Among 12 crystals that contain lead, I'm looking for one whose maximum zone-centre phonon frequency without LO shift comes to 212.30 cm⁻¹, within 20.00 cm⁻¹. Method: PET-OMAD-S in UPET, one candidate per run.

For each candidate, the mean nearest-neighbour distance from earlier calculations is as follows.

<table>
<tr><th>candidate</th><th>mean nearest-neighbour distance (Å)</th></tr>
<tr><td>Ge11Pb3 (R3m)</td><td>2.53</td></tr>
<tr><td>CuAg2Pb (Pmn2_1)</td><td>2.78</td></tr>
<tr><td>Mg2PbTe2Se (Imm2)</td><td>2.75</td></tr>
<tr><td>Li4AlAu2Pb (R3m)</td><td>2.66</td></tr>
<tr><td>PbBr2 (rutile)</td><td>3.00</td></tr>
<tr><td>SnPb3Te3Se (P4/mmm)</td><td>3.10</td></tr>
<tr><td>Pt6Si2Pb (P-62m)</td><td>2.50</td></tr>
<tr><td>SiPbO3 (cubic perovskite)</td><td>2.01</td></tr>
<tr><td>Cd2SnPbS4 (Cmmm)</td><td>2.78</td></tr>
<tr><td>Ti3PbB (Pm-3m)</td><td>2.34</td></tr>
<tr><td>PbSb2O6 (P-31m)</td><td>2.07</td></tr>
<tr><td>MgPb4Se2S3 (Cm)</td><td>2.79</td></tr>
</table>

Among crystals that contain lead, a larger mean nearest-neighbour distance has mostly gone with a lower maximum zone-centre phonon frequency without LO shift in earlier results, so the search uses that as a guide. Candidate 1 is SiPbO3, with a maximum zone-centre phonon frequency without LO shift of 538.16 cm⁻¹. The result is above the target, so the next candidate should have a larger mean nearest-neighbour distance. Li4AlAu2Pb has 2.66 Å and comes out at 376.89 cm⁻¹. That's too high, so next is a crystal with a larger mean nearest-neighbour distance: PbBr2, at 3.00 Å. It gives 144.38 cm⁻¹. The last two results, joined by a straight line, point to a mean nearest-neighbour distance of about 2.90 Å. Among the candidates left, MgPb4Se2S3 is nearest, with 2.79 Å, and gives 224.16 cm⁻¹. With 224.16 cm⁻¹, MgPb4Se2S3 meets the target. The search took four runs in all.